### Matching a target band gap within crystals that contain magnesium

Goal: one of 13 crystals that contain magnesium with a band gap of 1.723 eV, within 0.100 eV. Candidates are calculated singly with r2SCAN+rVV10 in the unnamed plane-wave code. The crystal structures used here had been relaxed beforehand with PBEsol. The table below lists the mean atomic mass of each candidate, which is already known.

```json
[
  {"candidate": "Mg2NiIr5B2 (P4/mbm)", "mean atomic mass (u)": 109},
  {"candidate": "MgMnC2O6 (R-3)", "mean atomic mass (u)": 20},
  {"candidate": "Mg2CoIr5B2 (P4/mbm)", "mean atomic mass (u)": 109},
  {"candidate": "MgSnO2 (Pmn2_1)", "mean atomic mass (u)": 44},
  {"candidate": "Mg2MnS3 (I-4m2)", "mean atomic mass (u)": 33},
  {"candidate": "MgCdTeS (Pmm2)", "mean atomic mass (u)": 74},
  {"candidate": "MgCdSeS (Pmm2)", "mean atomic mass (u)": 62},
  {"candidate": "Li2Mg2BiAs (P2_1/m)", "mean atomic mass (u)": 58},
  {"candidate": "MgZnO2 (Pmn2_1)", "mean atomic mass (u)": 30},
  {"candidate": "CaMgO2 (Pmn2_1)", "mean atomic mass (u)": 24},
  {"candidate": "MgZnSeS (R3m)", "mean atomic mass (u)": 50},
  {"candidate": "Mg2ZnHgS4 (Cm)", "mean atomic mass (u)": 55},
  {"candidate": "MgTi2Se2S2 (C2/m)", "mean atomic mass (u)": 49}
]
```

In earlier results for crystals that contain magnesium, the band gap mostly went down when the mean atomic mass went up. This guides the search. The search begins with Mg2NiIr5B2. Its band gap is 0.000 eV. That is too low, so I take a crystal with a lower mean atomic mass next: MgCdTeS, whose mean atomic mass is 74 u. It gives 1.591 eV. From the last two results, a linear estimate puts the target at a mean atomic mass of about 71 u. Among the remaining crystals, MgCdSeS is closest with 62 u. It gives 2.183 eV. No untried candidate has a mean atomic mass in the window from 62 u to 74 u, which is where the results and the search rule point. I therefore end the search after three runs. The nearest value came from MgCdTeS: 1.591 eV.